Among 8 crystals of space group I4/mmm that contain fluorine, one with a density within 0.2 g/cm³ of 3.4 g/cm³ is sought. Calculations are performed with PBE in the unnamed code for a single candidate at a time.

For all candidates, the mean atomic mass is available in advance, as shown below.

| candidate | mean atomic mass (u) |
|---|---|
| MgPb2F6 | 61.41 |
| SrCa2F6 | 31.31 |
| ZnPb2F6 | 65.97 |
| CdPb2F6 | 71.20 |
| RbK2Mn2F7 | 33.88 |
| SrPb2F6 | 68.45 |
| Na4LiF5 | 19.39 |
| Cs2RbF3 | 68.05 |

For crystals of space group I4/mmm that contain fluorine, earlier results indicate that the density is mostly higher where the mean atomic mass is higher. This trend is used to choose the next candidate. For CdPb2F6, the first candidate, the density comes out as 7.3 g/cm³. The value is above the target. A lower mean atomic mass is therefore sought, and SrCa2F6 (31.31 u) is calculated next, giving 3.5 g/cm³. SrCa2F6 meets the target with 3.5 g/cm³, after two runs.